# Selecting one of the crystals that contain scandium by its shear modulus

Which of 9 crystals that contain scandium has a shear modulus of 27 GPa, within 4 GPa? The shear modulus is calculated for one candidate at a time, with PET-OMat-S in UPET 0.3.1. The table lists the candidates with their volume per atom. The values come from earlier calculations.

| candidate | volume per atom (Å³) |
|---|---|
| Sc5InN6 (R32) | 13.9 |
| YSc2In2N5 (C2/m) | 12.8 |
| Sc4InN5 (I4/m) | 11.8 |
| Lu2Sc6CN (Fm-3m) | 20.3 |
| YSc2Al2N5 (R3m) | 10.9 |
| ScInC3N6 (Cm) | 12.0 |
| Y3Sc3AlN7 (R3m) | 12.4 |
| ScAl2 (cubic Laves) | 18.2 |
| Sc4AlN5 (C2/m) | 11.0 |

Among crystals that contain scandium, a larger volume per atom mostly goes with a lower shear modulus, according to earlier results. The search made use of this.

1. The search starts with Y3Sc3AlN7. The result is 113 GPa.
2. The result is too high. The next crystal, Lu2Sc6CN, has a larger volume per atom of 20.3 Å³. It yields 29 GPa.

This crystal is the one sought. The search needed two runs in total.